Finding the pressure that gives KCl (rock salt) a target density

The goal is the pressure that brings the density of KCl (rock salt) to 2.25 g/cm³, within 0.03 g/cm³. We calculate with PET-OMAD-S in UPET. Runs exist only at the following settings: 0, 2, 4 and 8 GPa.

At 0 GPa, the first calculation yields 2.04 g/cm³. Because the value is too low and pressure raises the density, the search chooses 2 GPa next. That run returns 2.23 g/cm³. The result is close enough to the target, and no further run is needed.